## Finding the biaxial strain in the (110) plane at which Ca6SiSnO2 (P4/mmm) reaches a target strain normal to the plane

For Ca6SiSnO2 (P4/mmm), the biaxial strain in the (110) plane is varied until the strain normal to the plane comes to -0.55 %, within 0.10 %. The calculations use r2SCAN in VASP 6.6.1. Calculations are limited to -2.4, -1.2, +1.2 and +2.4 %.

At +2.4 %, the result is -1.13 %.

A crystal that is stretched in a plane usually gets thinner across it. With the value too low, -1.2 % is the next setting, and it yields 0.56 %.

A straight line through the last two runs reaches the target at about +1.2 %. The nearest available setting is +1.2 %, which gives -0.53 %.

That meets the target of -0.55 %. Search complete.